The aim is to locate the pressure for which Al2SbAs (P4/mmm) has a mean nearest-neighbour distance of 2.719 Å, accurate to 0.002 Å, and GPAW 26.7.0 calculations at the r2SCAN level serve this purpose. Calculations are available only at 0, 1, 2 and 4 GPa, so the answer has to be drawn from these settings.

The opening run is made at 0 GPa and returns 2.744 Å. The result so far was too high, and since pressure usually brings the atoms closer together, the next run used 1 GPa, which gave 2.732 Å. Drawing a straight line through the last two points suggests roughly 2.1 GPa, so the run is made at the nearest setting, 2 GPa, which yields 2.720 Å. This lies within the tolerance, and the search ended there.